### Search over share of O replaced by N for a target gap between filled and empty levels in YTaO4 (P2/c)

We run the unnamed code with PBE at several values of the share of O replaced by N until the gap between filled and empty levels of YTaO4 (P2/c) lies within 0.02 eV of 0.62 eV. The setup permits runs at 0, 3.12, 6.25 and 12.5 %. No intermediate or further settings enter the calculation.

Starting at 0 %, we find 4.09 eV. The first run uses the outermost setting and returns a value that is too high, so every remaining candidate lies on one side of it. The next run uses 6.25 % and gives 0.63 eV. That meets the tolerance, so no further run is needed.